**Search for the pressure that gives In2GeS4 (I-4m2) a target lattice parameter a**

The question is at which pressure the lattice parameter a of In2GeS4 (I-4m2) reaches 5.393 Å, within 0.010 Å. Calculations with PBEsol in SIESTA 5.4.2 answer it. Calculations can be performed at 0, 2, 4 and 8 GPa and at no other setting.

A first run at 8 GPa gives 5.202 Å. Status: the value is too low. Known relation: pressure usually shortens the lattice parameters. Next setting: 2 GPa. Result: 5.336 Å. The last two results define a straight line. It meets the target near -0.6 GPa. The next run is at 0 GPa, the nearest available setting, and gives 5.396 Å. The tolerance is met. The search concludes with three runs in total.